**Reaching a chosen in-plane stress in WMo3Te8 (Pmm2) by adjusting the biaxial strain in the (010) plane**

The target is an in-plane stress of -1.1 GPa (within 0.2 GPa) for WMo3Te8 (Pmm2). Calculations with rev-vdW-DF2 in VASP locate the required biaxial strain in the (010) plane. Within this study, simulations are restricted to -1.6, -0.8, +0.8 and +1.6 %.

We start at -1.6 % and obtain -2.6 GPa. The value so far is too low. Since more stretching needs more tensile stress, the next run uses +0.8 % and gives 1.2 GPa. A straight line through the last two runs reaches the target near -0.65 %. The nearest available setting, -0.8 %, gives -1.2 GPa. This lies within the tolerance of the target, so the search ends after three runs.